Target: a maximum zone-centre phonon frequency without LO shift of 203.7 cm⁻¹, within 10.0 cm⁻¹. Candidates: 11 crystals of space group R3m. Each is calculated in turn with r2SCAN+D3(BJ) in VASP.

Each candidate's mean nearest-neighbour distance is already known from earlier calculations, as listed below.

| candidate | mean nearest-neighbour distance (Å) |
|---|---|
| Al2SeS | 2.373 |
| Ga2SeS | 2.393 |
| NbTe2 | 2.794 |
| BiSbSe3 | 2.857 |
| BiSb7 | 2.926 |
| GaSe | 2.444 |
| GaInS2 | 2.428 |
| Al4AsP3 | 2.368 |
| BiSbTe3 | 3.060 |
| SnSe2 | 2.772 |
| TiTe2 | 2.784 |

The choice is guided by earlier results for crystals of space group R3m: where the mean nearest-neighbour distance is larger, the maximum zone-centre phonon frequency without LO shift is mostly lower.

The search starts with BiSb7, which gives 156.7 cm⁻¹.

Too low. Next comes TiTe2, with a smaller mean nearest-neighbour distance of 2.784 Å. Result: 277.1 cm⁻¹.

A linear estimate from the last two results gives a mean nearest-neighbour distance of about 2.871 Å. The closest remaining candidate is BiSbSe3, with 2.857 Å. It gives 199.8 cm⁻¹.

That matches 203.7 cm⁻¹ within the tolerance. The search stops after three runs.